Among 11 crystals of space group R-3m, I searched for one whose mean nearest-neighbour distance is 1.920 Å to within 0.040 Å. Each candidate was calculated separately with PBE in VASP. Below, each candidate is shown with its mean atomic mass, known in advance.

| candidate | mean atomic mass (u) |
|---|---|
| Mo4Te3 | 110 |
| HgSbSe2 | 120 |
| Li2Pt3SN8 | 53 |
| EuZnS2 | 70 |
| FeRu | 78 |
| PtPbF6 | 65 |
| Nb2AlC | 56 |
| InBi | 162 |
| Ru2N | 72 |
| Ni3Cu3Sn2 | 76 |
| Sc2C | 34 |

For crystals of space group R-3m, earlier results show that a higher mean atomic mass mostly goes with a larger mean nearest-neighbour distance, and I choose the next candidate on that basis.

I started with PtPbF6 and obtained 2.068 Å.

To bring the value down, I picked Li2Pt3SN8, with a lower mean atomic mass (53 u), and got 1.914 Å.

This is the crystal the search was meant to find, and no further candidates need checking.